The volume per atom of SiGeSn2O8 (Imm2) and the biaxial strain in the (001) plane that delivers it

At what biaxial strain in the (001) plane does the volume per atom of SiGeSn2O8 (Imm2) reach 10.197 Å³, to within 0.030 Å³? Calculations with SevenNet-l3i5+D3(BJ) in SevenNet answer the question. Only certain settings are open to the calculations here, namely -3.6, -2.4, -1.2 and 0 %.

The first run, at 0 %, gives 10.558 Å³.

At this point the value is too high. It is well established that stretching a crystal usually gives it more volume, so −1.2 % is the sensible next step. It gives 10.383 Å³.

On a straight line through the last two points, the target falls at about −2.5 %. The closest setting we can use is −2.4 %, and it yields 10.215 Å³.

This falls within the tolerance of the target, and the search ends after three runs.

Below, the runs are listed one by one, in the same order as they were performed.

| strain (%) | volume per atom (Å³) |
|---|---|
| 0 | 10.558 |
| −1.2 | 10.383 |
| −2.4 | 10.215 |